## Matching a required ionisation energy within a set of films with (001) faces

The task was to find which of 12 films with (001) faces has an ionisation energy of 6.04 eV, within 0.10 eV. The ionisation energy was calculated for one candidate at a time with PBEsol in Quantum ESPRESSO 7.5. Previously calculated mean nearest-neighbour distances of the candidates are listed below.

| candidate | crystal structure | film | mean nearest-neighbour distance (Å) |
|---|---|---|---|
| Sc2SnO5(001) | Cmcm | 10.4 Å | 1.9879 |
| MoPbO4(001) | I4_1/a | 12.0 Å | 1.8947 |
| ZrTiO4(001) | I4_1/a | 5.2 Å | 1.8788 |
| PbSe(001) | rock salt | 15.4 Å | 2.9326 |
| PbS(001) | rock salt | 8.8 Å | 2.8564 |
| ZrSO(001) | P2_13 | 8.5 Å | 2.1559 |
| CaTiO3(001) | Pnma | 10.7 Å | 1.9467 |
| CsCl(001) | rock salt | 3.5 Å | 3.4448 |
| CaCl2(001) | Pnnm | 8.2 Å | 2.6148 |
| LiNbO3(001) | C2/c | 19.6 Å | 1.9009 |
| CO2(001) | P4_12_12 | 5.6 Å | 1.3081 |
| TiO2(001) | P2_1/c | 12.3 Å | 1.8404 |

The choice was guided by earlier results for films with (001) faces, among which a larger mean nearest-neighbour distance mostly went with a lower ionisation energy.

Run one was done for ZrTiO4(001) and gave 7.41 eV.

With the result too high, the search moved to a larger mean nearest-neighbour distance: CaCl2(001) (2.6148 Å), which gave 7.16 eV.

The value was above the target. PbSe(001) followed, with a larger mean nearest-neighbour distance of 2.9326 Å, and yielded 4.44 eV.

A straight-line estimate through the two latest results pointed to a mean nearest-neighbour distance near 2.7457 Å. Among the candidates left, PbS(001) (2.8564 Å) was closest. Its result was 4.44 eV.

The search was closed after four runs with no crystal found. The guiding rule and the results placed the required mean nearest-neighbour distance between 2.6148 Å and 2.8564 Å. No remaining candidate had a mean nearest-neighbour distance in that interval. The nearest value recorded was 7.16 eV, for CaCl2(001).